**Mean nearest-neighbour distance of ZnCdO2 (R3m) as a function of biaxial strain in the (0001) plane**

Goal: find the biaxial strain in the (0001) plane at which the mean nearest-neighbour distance of ZnCdO2 (R3m) reaches 2.0516 Å, within 0.0006 Å. Calculations with PBE in SIESTA are used to answer this. We can run at -1, -0.5, 0, +0.5 and +1 %, with nothing in between.

At 0 %, the first calculation returns 2.0484 Å. Current result is too low, and stretching a crystal usually moves its atoms apart. That points to +1 %, which comes out at 2.0543 Å. From the last two runs, a linear estimate gives roughly +0.54 %. The closest setting that can be run is +0.5 %, and it yields 2.0517 Å. That is within tolerance, so the search stops here.